Candidates among crystals that contain nitrogen for a specified band gap

I search 9 crystals that contain nitrogen for a band gap of 1.19 eV ± 0.10 eV, calculating one candidate after another with PBEsol in the unnamed code. For guidance, here is the mean atomic mass of each candidate, known beforehand.

```
candidate	structure	mean atomic mass (u)
Ta3Nb4VC6N2	Cm	67
Mg2SiSnN4	P2_1	31
Hf2Nb2CN3	P4mm	75
Ca3ZrHf2N6	C2/m	54
BN	zinc blende	12
B4As2PN	R3m	30
LuTaN2	P6_3/mmc	96
Ta5W5N12	P321	91
AlB5N6	P3m1	14
```

Within crystals that contain nitrogen, earlier results link a higher mean atomic mass to a smaller band gap in most cases. I let this steer the search. The first candidate is BN, and its band gap comes out as 4.30 eV. That is too high, so I turn to a crystal with a higher mean atomic mass: Hf2Nb2CN3, at 75 u. It gives 0.00 eV. A linear estimate places the target at about 58 u in mean atomic mass. Among the remaining crystals, Ca3ZrHf2N6 (54 u) is nearest. Its result is 0.37 eV. That is too low, so I turn to a crystal with a lower mean atomic mass: Mg2SiSnN4, at 31 u. It gives 2.25 eV. After four runs, I find no untried candidate with a mean atomic mass between 31 u and 54 u, which is the range where the results so far and the search rule place the wanted crystal. The closest result was that of Ca3ZrHf2N6, at 0.37 eV.